Among 12 crystals that contain scandium, we search for one whose effective hole mass equals 2.01 mₑ to within 0.05 mₑ. Each candidate is calculated in turn with PBE in ABINIT. The crystal structures entering these calculations had been relaxed with PBEsol in a prior step. For each candidate, the table below lists the minimum direct gap obtained in earlier calculations.

```
candidate,structure,minimum direct gap (eV)
YSc2GaN4,C2/m,1.189
Sc4InN5,I4/m,1.524
ScGaO3,R3c,4.016
Cs2LiScCl6,R-3m,3.924
YScGaN3,P3m1,1.799
ScNbO4,P-4m2,2.229
ScGaN2,R-3m,2.896
ScInN2,P2/m,1.432
ScTaO4,P-4m2,3.058
ScAlN2,R-3m,2.580
ScInN2,R-3m,2.551
Sc2AlGaO6,P-6m2,3.467
```

Among crystals that contain scandium, a larger minimum direct gap has mostly gone together with a larger effective hole mass in earlier results, and the search makes use of this.

1. A first calculation on ScAlN2 yields 0.48 mₑ.
2. Being below the target, this result leads us to ScGaO3, which has a larger minimum direct gap of 4.016 eV. The calculation returns 2.03 mₑ.

Since this result falls within the tolerance, this is the crystal that was sought, found after two runs.